### Finding the share of Pb replaced by Cd that gives PbBr2 (single layer) a set band gap

GPAW calculations with WC guide the search. The target is a band gap of 3.235 eV for PbBr2 (single layer), within 0.007 eV. We vary the share of Pb replaced by Cd. The geometries are those relaxed with r2SCAN, not with the method used for the values. The runs exist for 0, 33.3, 66.7 and 100 %, and for no other settings.

At 66.7 % the calculation gives 3.220 eV. The result lies too low. A single run cannot show the trend. We test 0 % and get 2.625 eV. This moves away from the target. So the next run uses 100 %, in the opposite direction. It yields 3.238 eV. That is close enough to 3.235 eV, and we stop here after three runs.